Task: find the pressure at which the mean nearest-neighbour distance of MnFeNi6 (P4/mmm) reaches 2.4882 Å, within 0.0010 Å. Calculations use MACE-MPA-0 in MACE. We can run at 0, 2, 4 and 8 GPa and at no other setting.

Start at 0 GPa. Result: 2.5025 Å.

Current result: too high. From physics, pressure usually brings the atoms closer together. So the search moves to 4 GPa. Result: 2.4880 Å. This falls within the tolerance, and the search is done.